The band gap of crystals that contain oxygen: a screening for a specified value

From a set of 11 crystals that contain oxygen, a crystal with a band gap of 2.40 eV, within 0.09 eV, is to be found. For this, PBEsol calculations in GPAW 26.7.0 are carried out on one candidate after another.

The following table gives, for each candidate, the formation energy taken from earlier calculations.

| candidate | formation energy (eV/atom) |
|---|---|
| SiSnPb2O6 (R-3) | -1.6949 |
| BaSr3Sn4O12 (Pmm2) | -2.3137 |
| TaSbO4 (Cmmm) | -2.0666 |
| LaTa2TlO7 (P4/mmm) | -2.7623 |
| SrTiAl2O6 (P4/mmm) | -2.6720 |
| Mg2Zn3O5 (Cm) | -1.9278 |
| Lu2NbVO8 (C2) | -3.0863 |
| ZrHf2TiO8 (P2/m) | -3.3713 |
| VSnO2 (R-3m) | -1.6689 |
| NbSeO (Cmmm) | -1.5518 |
| Sr2ZrTiO6 (P4/m) | -3.2844 |

Earlier results for crystals that contain oxygen show that those with a higher formation energy mostly have a smaller band gap. This guides the choice of candidates. The first candidate is SrTiAl2O6, with a calculated band gap of 0.40 eV. The result lies below the target. Moving to a lower formation energy, the next candidate is ZrHf2TiO8 (-3.3713 eV/atom), which gives 2.36 eV. This lies within the tolerance, and the crystal is accordingly the one being looked for.